We need the pressure that brings the mean nearest-neighbour distance of ScTaGe2O6 (Fm-3m) to 2.136 Å, within 0.001 Å. Runs are made with r2SCAN in VASP. Results can be obtained only for 0, 1.5, 3 and 4.5 GPa.

Run 1 at 0 GPa gives 2.146 Å.

It is known that pressure usually brings the atoms closer together. The value is too high, so 1.5 GPa is the next setting. It gives 2.141 Å.

A straight line through the last two runs reaches the target at about 3.0 GPa. The nearest available setting is 3 GPa. It gives 2.136 Å.

This falls within the tolerance, and the search is done.